# On the biaxial strain in the (001) plane required for a chosen mean nearest-neighbour distance in B3Sb2As (Imm2)

Using VASP 6.6.1 at the PBEsol level, we search for the biaxial strain in the (001) plane at which B3Sb2As (Imm2) attains a mean nearest-neighbour distance of 2.151 Å, to within 0.001 Å. The search is restricted to the discrete settings -1.5, -0.75, 0, +0.75 and +1.5 %.

The search begins at 0 %, where the value is 2.136 Å. The present value is too low. Because stretching a crystal usually moves its atoms apart, the appropriate next setting is +0.75 %, and this yields 2.143 Å.

A straight line through the last two runs reaches the target at approximately +1.61 %. The nearest available setting, +1.5 %, gives 2.151 Å. The result agrees with 2.151 Å to within the tolerance, so the search ends here, after three runs in total.

All calculations are summarised in the following table, in chronological order.

| strain (%) | mean nearest-neighbour distance (Å) |
|---|---|
| 0 | 2.136 |
| 0.75 | 2.143 |
| 1.5 | 2.151 |